For AlP (wurtzite), the share of P replaced by As is varied until the volume per atom reaches 22.2 Å³ within 0.1 Å³, with each run calculated by r2SCAN+D3(BJ)-ATM in the unnamed plane-wave code. The choice is limited to 0, 33.3, 66.7, 83.3 and 100 %, because runs were possible only at these settings.

At 0 %, the first calculation gives 20.4 Å³. With the first run at the limit of the range and its value too low, only the settings on the far side were left to try. 33.3 % came next and gave 21.1 Å³. From a straight line through the last two runs, the target should be reached near 86 %. The run at 83.3 %, the nearest available setting, gives 22.2 Å³. This is within the tolerance, so the search ended after three runs.